Search among crystals that contain ruthenium for a prescribed net spin moment per atom

From a set of 14 crystals that contain ruthenium, a crystal with a net spin moment per atom of 0.446 μB, within 0.020 μB, is to be found by successive PBEsol calculations with VASP 6.6.1. The density of states near the Fermi level of each candidate, as known from earlier calculations, is listed in the following table.

| candidate | structure | DOS within 0.2 eV of the Fermi level (states/eV per atom) |
|---|---|---|
| Co3Ni3Ru2 | P-4m2 | 1.59 |
| Sr2RuBiO6 | P4/mmm | 0.34 |
| AlRuN2 | P-4m2 | 0.65 |
| BaCaRu2O6 | Pm | 0.55 |
| SrCaTaRuO6 | F-43m | 0.34 |
| Al2RuBiO6 | R3 | 0.43 |
| Co2Rh3Ru | C2/m | 1.45 |
| YRu3Sn2 | P6/mmm | 1.04 |
| TaAlCo5Ru | Pmm2 | 1.32 |
| AlRhRu | Pmmm | 1.26 |
| CoRu2Sn | Heusler | 1.62 |
| CoRu3 | Imm2 | 1.06 |
| SrRu2PbO6 | Fm-3m | 0.51 |
| CoNiPtRu | Pmmm | 1.63 |

Candidates are selected on the basis that, for crystals that contain ruthenium, earlier results mostly link a higher density of states near the Fermi level with a larger net spin moment per atom. Al2RuBiO6 is calculated first and gives 0.100 μB. The result lies below the target, and the next candidate is therefore AlRhRu, whose density of states near the Fermi level is higher at 1.26 states/eV per atom. A value of 0.165 μB is obtained. Since this result is too low, a crystal with a higher density of states near the Fermi level is selected next: CoNiPtRu, with 1.63 states/eV per atom, which gives 0.604 μB. Linear estimation based on the last two results indicates a density of states near the Fermi level of roughly 1.50 states/eV per atom. The candidate nearest to this, Co2Rh3Ru at 1.45 states/eV per atom, results in 0.443 μB. With this value, the target of 0.446 μB is reached, and this crystal was taken as the answer after four runs.